Our aim was to tune the share of In replaced by Al until the bulk modulus of ScIn2N3 (Cc) came within 2.00 GPa of 145.51 GPa. All runs were done in MACE with MACE-MPA-0. Only the settings 0, 25, 50, 75 and 100 % were possible for the runs.

The first run, at 100 %, gives 155.64 GPa. The value from the first run, at the extreme setting, was too high. With only one direction left to go, we moved on to 75 %. This run gave 146.00 GPa. We stopped here, since this result is within the tolerance. In total the search took two runs.